Which pressure gives Sn (I4_1/amd) a volume per atom of 27.3 Å³, within 0.6 Å³, is determined here by calculations with PBE in the unnamed code. Runs could be performed at -2, -1, 0, 3, 7, 15, 50, 75 and 100 GPa and at no other settings.

Starting at -1 GPa, the value obtained is 29.1 Å³. The value so far was too high. Since pressure lowers the volume per atom, the next run moved to 15 GPa, which gave 23.4 Å³. By a linear estimate from the last two runs, the target lies at about 4.1 GPa. At 3 GPa, the nearest setting available, the value is 26.9 Å³. That result is within the tolerance, and no further runs were needed.